## In search of the right biaxial strain in the (11-20) plane: the Fermi velocity of CoCuSn2 (P-3m1)

Calculations with PBEsol, performed in GPAW 26.7.0, are used to locate the biaxial strain in the (11-20) plane at which CoCuSn2 (P-3m1) has a Fermi velocity of 5.479 ×10⁵ m/s, within 0.005 ×10⁵ m/s. Calculations are available only at the following settings: -1.5, -1, -0.5 and 0 %.

The search begins at 0 %, where the result is 5.449 ×10⁵ m/s. With the extreme setting of the first run giving too low a result, every remaining candidate lay on a single side of it. Of these, -0.5 % was tried next, and the calculation returned 5.476 ×10⁵ m/s. The value is acceptably close to 5.479 ×10⁵ m/s, and no further runs are required.